At which strain along [11-20] under uniaxial stress does the volume per atom of PtSn (NiAs type) reach 19.94 Å³, within 0.01 Å³? This is determined by calculations with PBEsol in VASP. Calculations can be carried out at -3, -2, -1 and 0 % and at no other settings.

Run 1, at -1 %: 20.00 Å³. Result so far: too high. It is known that stretching a crystal usually gives it more volume. Accordingly, -2 % was run next and gave 19.95 Å³. The result lies within the tolerance of the target, so the search was ended after two runs.